I looked for the strain along [001] under uniaxial stress that gives Co7Cu (C2/m) a mean nearest-neighbour distance of 2.4717 Å, allowing 0.0007 Å either way. The calculations use MACE-MPA-0 in MACE. The available runs cover -1, -0.5, 0, +0.5 and +1 % and nothing in between.

At 0 % the result is 2.4697 Å. At this point the value was too low, and it is known that stretching a crystal usually moves its atoms apart. Following that, I tried +1 %, which gave 2.4756 Å. The linear estimate from the last two points is +0.34 %. I take +0.5 % as the nearest available setting. It gives 2.4731 Å. No available setting hits the target of 2.4717 Å within the tolerance. It lies between the results of 0 % and +0.5 %, which are next to each other. Of these two, +0.5 % comes closest, giving 2.4731 Å. By a straight line between them, the target would be reached at about +0.29 %.